Which of 12 crystals of three elements has a formation energy of -2.685 eV/atom, within 0.100 eV/atom? We calculate the formation energy with PBEsol in SIESTA 5.4.2, one candidate at a time.

Earlier calculations give the mean nearest-neighbour distance of each candidate:

| candidate | structure | mean nearest-neighbour distance (Å) |
|---|---|---|
| TiAlAu | half-Heusler | 2.6199 |
| LuAuSn | half-Heusler | 2.8411 |
| MgTi2O5 | Cmcm | 1.8905 |
| RbGeCl3 | P2_1/m | 2.5572 |
| BaMoO3 | Cmcm | 2.1470 |
| SrMoO3 | cubic perovskite | 2.1414 |
| KHF2 | R-3m | 1.5218 |
| ScAlO3 | R32 | 1.9600 |
| Lu3Sc2N5 | R-3m | 2.2980 |
| GaInAs2 | P3m1 | 2.5212 |
| Li2SnO3 | Cmc2_1 | 1.9535 |
| LaMnAu2 | P4/mmm | 2.8761 |

Earlier results for crystals of three elements show a trend: the mean nearest-neighbour distances and formation energies mostly rise together. This trend steers the choice of the next candidate.

The first candidate is BaMoO3, with a formation energy of -2.374 eV/atom. The result exceeds the target. We move to a smaller mean nearest-neighbour distance and pick ScAlO3 (1.9600 Å), which gives -3.449 eV/atom. From a straight line through the last two points, the target falls at a mean nearest-neighbour distance of about 2.0929 Å. We take SrMoO3 (2.1414 Å), the nearest one left, and get -2.726 eV/atom. This is the crystal sought. The search takes three runs in all.